Calculations with LDA in CP2K 2026.2 were used to determine the share of P replaced by Sb at which the lattice parameter a of BP (zinc blende) reaches 4.5605 Å, within 0.0400 Å. No settings other than 0, 25, 50, 75 and 100 % were considered in the calculations.

At 100 %, the first run yields 5.1876 Å. A value that was too high was obtained in the first run, which used one of the two extreme settings. The remaining candidates all lay on one side, and 75 % was taken next. The result was 5.0118 Å. The last two runs, joined by a straight line, place the target at about 11 %. At 0 %, the nearest setting available, 4.4903 Å is obtained.

The results at 0 % and 75 % bracket the target. A run at 50 %, in between, gives 4.8390 Å. With the target between the values at 0 % and 50 %, 25 % is chosen next, giving 4.6661 Å. Between the neighbouring settings 0 % and 25 % the result passes through the target 4.5605 Å, but neither setting gives a value within the tolerance. A straight line through the two results meets the target at about 10 %. The closer setting is 0 %, with 4.4903 Å.